We want the biaxial strain in the (0001) plane that brings the minimum direct gap of ZnSiN2 (P3m1) to 1.46 eV, with a tolerance of 0.02 eV. To find it, we run calculations with mBJ in VASP 6.6.1 at several settings. All crystal structures were first relaxed with PBEsol, and the calculations were then done on those structures. Keep in mind that results can be obtained for -2, -1, 0, +1 and +2 % only, so those are the settings we can check.

Our first try is at 0 %, and it comes out at 1.37 eV.

The value is below the target, but a single run does not show the direction. A second run at +2 % gives 1.15 eV.

A linear estimate from the last two runs puts the target at roughly -0.8 %. The nearest setting we can use is -1 %, which gives 1.46 eV.

This is within the tolerance, so the search ends here.